# Finding the pressure for a target density in InSe (P6_3/mmc)

The goal is a density of 6.45 g/cm³ for InSe (P6_3/mmc), within 0.30 g/cm³. The setting varied is the pressure. Calculations use PBE+D3(BJ) in the unnamed code. Runs are possible only at the following settings: -1, 0, 9, 18, 30, 45 and 60 GPa.

At 30 GPa, the first run gives 8.12 g/cm³. The value so far is too high. Since pressure raises the density, the next setting is taken from the side this points to. That setting is 9 GPa. It gives 6.58 g/cm³. This value lies within the tolerance. The search is complete after two runs.